Among 11 crystals that contain germanium, a crystal with a formation energy within 0.060 eV/atom of −0.565 eV/atom is sought. Each candidate is calculated in turn with PBEsol, using VASP. The mean nearest-neighbour distance of each candidate, known from earlier calculations, is listed below.

| candidate | mean nearest-neighbour distance (Å) |
|---|---|
| SiGeSn2O8 (P3m1) | 1.750 |
| Cd2GeSnAs4 (Aem2) | 2.521 |
| WMoSi3Ge (Pm) | 2.593 |
| NbV2WGe8 (Pmmm) | 2.655 |
| Co4SiGe3 (Pm) | 2.300 |
| ZnGeO3 (Amm2) | 1.804 |
| HfSi2GeO8 (P-1) | 1.814 |
| HfGe2N4 (R3m) | 1.975 |
| ScGeSbS4 (I-4m2) | 2.588 |
| Co2NiPdGe4 (Pm) | 2.342 |
| MoSiGe (Fdd2) | 2.580 |

The choice is guided by earlier results for crystals that contain germanium, in which a larger mean nearest-neighbour distance mostly coincides with a higher formation energy.

1. We start with SiGeSn2O8, which gives −1.632 eV/atom.
2. The result falls short of the target. The next candidate therefore has a larger mean nearest-neighbour distance: Co4SiGe3 (2.300 Å), which gives −0.359 eV/atom.
3. Being above the target, this calls for a smaller mean nearest-neighbour distance. HfGe2N4, at 1.975 Å, gives −0.544 eV/atom.

With a result inside the tolerance, this is the crystal sought, found after three runs.